The aim was to find the pressure for which Mg2SiGeN4 (Pc) has a band gap of 5.12 eV, to a tolerance of 0.03 eV. Calculations were carried out with HSE06@PBE in GPAW. Prior to these calculations, all structures were relaxed with PBEsol. Runs are available at 0, 2.5, 5 and 10 GPa and at no other settings.

The first calculation, at 0 GPa, gave 4.84 eV. An extreme setting was used for the first run, and its value fell short of the target. The remaining candidates therefore all lay to one side of it. Moving to 2.5 GPa gave 4.97 eV.

The last two results, joined by a straight line, point to about 5.4 GPa. A calculation at the nearest available setting, 5 GPa, gave 5.11 eV. The result is within the tolerance, and no further runs were needed. In total the search took three runs.